Our question concerns Y3In5N8 (Cmm2): what biaxial strain in the (001) plane brings its strain normal to the plane to −1.5 %, give or take 0.2 %? To find out, we run LDA calculations in Quantum ESPRESSO. You are limited to the settings -2.4, -1.2, +1.2 and +2.4 %, and no runs can be made at values in between.

At +1.2 %, where we start, the calculation gives −0.7 %. Since the value is too high and a crystal that is stretched in a plane usually gets thinner across it, there is no need to test settings on the other side. The next run, at +2.4 %, produces −1.4 %. This result is within the tolerance, which completes the search.